For ZnCd3Se2S2 (Pmm2), we want the share of Cd replaced by Hg at which its volume per atom equals 24.907 Å³ within 0.030 Å³. Runs with PBEsol in VASP 6.6.1 settle this. Only the settings 0, 33.3, 66.7, 83.3 and 100 % were available for the calculations.

We start at 66.7 %, which gives 25.270 Å³. Since the value is too high and one run leaves the direction open, we add a run at 83.3 %, giving 25.353 Å³. The last change took us further from the target, so 33.3 %, on the other side, comes next. It gives 25.085 Å³. Going by a straight line through the last two runs, the target lies at about 0 %. So the next run is at 0 %, the nearest possible setting, which gives 24.921 Å³. Since the result now agrees with the target within the tolerance, no further runs are needed.